The aim was to find the biaxial strain in the (0001) plane that brings the mean nearest-neighbour distance of Na2LiSbO4 (P-6m2) to 2.0950 Å, within a tolerance of 0.0009 Å, on the basis of PBE calculations carried out in Quantum ESPRESSO. Runs can be carried out only at -1, -0.5, 0, +0.5 and +1 %, with no intermediate settings.

Starting at 0 %, we obtain 2.0907 Å. With the current value too low, the choice of the next setting follows from the fact that stretching a crystal usually moves its atoms apart. Accordingly, +1 % is calculated next and yields 2.1002 Å.

A straight line through the last two runs reaches the target at about +0.45 %. The nearest available setting is +0.5 %, which gives 2.0954 Å. With this result inside the tolerance, the search stops, having taken three runs in total.